To answer at which pressure the volume per atom of FePt (P4/mmm) reaches 13.40 Å³ within 0.02 Å³, runs with PBEsol in VASP 6.6.1 are carried out. Only the settings 0, 1.5, 3 and 6 GPa were available for the runs.

First, 0 GPa is tried, giving 13.57 Å³.

It is known that pressure lowers the volume per atom. With the present value too high, the next run therefore uses 3 GPa, which yields 13.39 Å³. Here the tolerance is met, and the search stops after two runs in total.